It was to be determined which of 11 sheets that contain antimony has an electron affinity of 4.42 eV within 0.04 eV. Candidates were calculated one after the other using GPAW at the LDA level. All structures had been relaxed previously, using PBE+D3(BJ). The band gap of each candidate is known from earlier calculations and is listed below.

| candidate | form | band gap (eV) |
|---|---|---|
| Sb6Te8S | 2 layers | 0.44 |
| SbAsTe2Se | single layer | 0.68 |
| BiSb3Te4Se2 | single layer | 0.63 |
| InSbTe2Se | 2 layers | 0.26 |
| Sb2Se3 | 4 layers | 0.70 |
| Bi2SbAsTe5Se | single layer | 0.48 |
| BiSbTe3 | turned 180°, Te over Te | 0.57 |
| BiSbSe3 | turned 180°, Se over Se | 0.41 |
| Sb2S3 | 3 layers | 0.30 |
| AgSbBr4 | 3 layers | 1.25 |
| SbAsTe2S | single layer | 0.77 |

For sheets that contain antimony, it was found earlier that the electron affinity is mostly smaller where the band gap is larger. This trend is used in selecting candidates.

A first calculation for BiSb3Te4Se2 gave 4.62 eV. Since the last result was too high, a candidate with a larger band gap was taken. For SbAsTe2S (0.77 eV), 4.35 eV was obtained. Drawing a straight line through the previous two results pointed to a band gap of about 0.73 eV. Among those left, Sb2Se3 (0.70 eV) was closest. Its result was 4.33 eV. For Sb2Se3, the deviation from the target increased, in contradiction to the rule of thumb. Factors other than the band gap must contribute, and further candidates were considered. A result below the target was obtained, so SbAsTe2Se was selected, having a smaller band gap of 0.68 eV. The calculation gave 4.44 eV. This crystal is therefore the one that was sought, and the search is ended.